At which biaxial strain in the (001) plane does the in-plane stress of BaSe (rock salt) reach -1.040 GPa, within 0.200 GPa? SCAN calculations in GPAW 26.7.0 answer this. The answer is limited to the computed settings, which are -2, -1, +1 and +2 %.

First run: +2 %, giving 1.741 GPa.

The value so far is too high. Since more stretching needs more tensile stress, the next run uses -1 %, which gives -1.070 GPa.

This is within the tolerance of the target, and the search ends after two runs.

The runs, interpolated, place exactly -1.040 GPa near -0.97 %.